The target was a band gap of 3.667 eV, within 0.080 eV, and the candidates were 10 crystals of space group I-42d. I calculated them one at a time with PBE0 in VASP. All structures had been relaxed with PBEsol first, and the calculations here were done on those.

For every candidate the mean atomic mass was already available, as listed below.

```
candidate  mean atomic mass (u)
GaCuTe2                    97.1
MgSiAs2                    50.6
InBN2                      38.4
SnS2                       60.9
LiGaTe2                    83.0
ScInN2                     46.9
TiSe2                      68.6
InCuSe2                    84.1
LiGaSe2                    58.7
LiGaS2                     35.2
```

In earlier results for crystals of space group I-42d, the band gap was mostly smaller when the mean atomic mass was higher, which I used to pick the next candidate.

1. The search began with GaCuTe2, for which I got 1.928 eV.
2. The result was below the target, so the next candidate needed a lower mean atomic mass. I chose TiSe2 (68.6 u), which gave 2.447 eV.
3. That was too low, so I took a crystal with a lower mean atomic mass next: ScInN2, with a mean atomic mass of 46.9 u. It gave 3.682 eV.

That was within the tolerance of the target, so this crystal was the one I was looking for.